### Searching crystals of the CdI2 type for a chosen maximum zone-centre phonon frequency without LO shift

Which of 15 crystals of the CdI2 type has a maximum zone-centre phonon frequency without LO shift of 288.7 cm⁻¹, within 20.0 cm⁻¹? To find out, the maximum zone-centre phonon frequency without LO shift is calculated with r2SCAN in VASP, one candidate at a time.

Earlier calculations give the mean nearest-neighbour distance of each candidate, as listed below.

| candidate | mean nearest-neighbour distance (Å) |
|---|---|
| Al2Cu | 2.5542 |
| CaSi2 | 2.6072 |
| Ag2O | 2.3140 |
| MgAl2 | 2.8605 |
| V2C | 2.0206 |
| V2N | 1.9949 |
| Nb2C | 2.1970 |
| Nb2N | 2.1702 |
| Ta2C | 2.1917 |
| Mo2C | 2.1138 |
| Co2Ag | 2.4743 |
| BaSi2 | 2.7310 |
| Co2Rh | 2.5083 |
| Al2Cd | 2.8502 |
| BaGe2 | 2.8486 |

A pattern from earlier results for crystals of the CdI2 type helps here: those whose mean nearest-neighbour distance is larger mostly have a maximum zone-centre phonon frequency without LO shift that is lower.

1. The first candidate is Mo2C, with a maximum zone-centre phonon frequency without LO shift of 596.1 cm⁻¹.
2. The result lies above the target. We move to a crystal with a larger mean nearest-neighbour distance, BaSi2 (2.7310 Å), and get 402.6 cm⁻¹.
3. That is too high, so the next candidate should have a larger mean nearest-neighbour distance: MgAl2, at 2.8605 Å. It gives 295.0 cm⁻¹.

MgAl2 gives 295.0 cm⁻¹, close enough to 288.7 cm⁻¹, and the search is complete after three runs.